Protocol: the biaxial strain in the (010) plane needed for a target minimum direct gap of Na2SiO3 (Cmc2_1)

At which biaxial strain in the (010) plane does the minimum direct gap of Na2SiO3 (Cmc2_1) come to 4.269 eV, within 0.008 eV? I settle this with WC calculations in SIESTA. The protocol allows runs at -1, 0, +1 and +2 % and at no other settings.

At 0 %, the first calculation yields 4.250 eV. This is too low. With only one run, I cannot tell which way to go, so I try +1 % next. It gives 4.205 eV. I reverse the direction and run at -1 %. It yields 4.290 eV. Result of the search: no setting qualifies. The target of 4.269 eV sits between the values from -1 % and 0 %, two neighbouring settings, and both miss the tolerance. The best I have is 0 %, at 4.250 eV. A straight line through both results crosses 4.269 eV at about -0.5 %.